Calculations with PBEsol in Quantum ESPRESSO 7.5 are made one candidate at a time, to find which of 13 films that contain scandium has a density of states near the Fermi level of 1.40 states/eV per atom, within 0.05 states/eV per atom. As a starting point, here is the mean nearest-neighbour distance of each candidate from earlier calculations.

| candidate | crystal structure | film | mean nearest-neighbour distance (Å) |
|---|---|---|---|
| ScVAl2(110) | Pmmm | 6.9 Å | 2.6265 |
| ScN(001) | rock salt | 15.7 Å | 2.1980 |
| LiSc(0001) | – | 10 Å, Sc at the surface | 3.0527 |
| Sc2V(11-20) | P-6m2 | 9.4 Å | 2.7726 |
| ScC(001) | rock salt | 18.5 Å | 2.2908 |
| ScCd(110) | CsCl type | 9.9 Å | 2.9999 |
| ScSi(001) | Cmcm | 7.3 Å | 2.5506 |
| MgScAl2(111) | – | 8 Å, Al at the surface | 3.0008 |
| ScTaPt2(010) | Amm2 | 5.8 Å | 2.6155 |
| Sc5Hf2B14(11-20) | – | 11 Å, Hf at the surface | 1.9997 |
| ScZrCu2(110) | P4/mmm | 9.0 Å | 2.6400 |
| ScZr2(111) | – | 8 Å, Zr at the surface | 3.0985 |
| Sc2AlIn3N6(100) | – | 10 Å, Al at the surface | 2.1125 |

Guided by earlier results for films that contain scandium, the search relies on the finding that those with a larger mean nearest-neighbour distance mostly show a higher density of states near the Fermi level.

1. A calculation for MgScAl2(111) opens the search and yields 0.91 states/eV per atom.
2. Since the value is below the target, ScZr2(111) follows, its mean nearest-neighbour distance of 3.0985 Å being larger. It returns 2.28 states/eV per atom.
3. The last two points suggest, along a straight line, a mean nearest-neighbour distance near 3.0357 Å. Among those left, LiSc(0001) is closest at 3.0527 Å, and its result is 1.38 states/eV per atom.

That matches the target of 1.40 states/eV per atom, so this crystal is the one sought.